Problem: which of the 10 crystals that contain magnesium has a minimum direct gap of 5.116 eV, to within 0.200 eV? The minimum direct gap is calculated with LDA in CP2K 2026.2, one candidate at a time.

For reference, earlier calculations provide the mean nearest-neighbour distance of every candidate:

```
candidate  structure  mean nearest-neighbour distance (Å)
MgPbSeS          R3m                               2.7447
MgSiN2        Pna2_1                               1.8153
Mg5CdO6           Cm                               1.9774
MgSn2O3       P4/nmm                               2.1370
MgTe          P6_422                               2.8092
MgSnPb3S5       I4mm                               2.6907
MgZnCd2O4        R3m                               2.0060
MgCdCl4         P2/c                               2.5271
Mg4SbNCl2      I-4m2                               2.3966
Mg3ZnF8         Pmmm                               1.9747
```

Among crystals that contain magnesium, a larger mean nearest-neighbour distance has mostly gone with a smaller minimum direct gap in earlier results, and we use this to choose.

We begin with MgZnCd2O4, which gives 0.203 eV.

The result is too low, so a crystal with a smaller mean nearest-neighbour distance comes next: Mg3ZnF8, with a mean nearest-neighbour distance of 1.9747 Å. It gives 5.162 eV.

That is close enough to the target, so this crystal is the answer.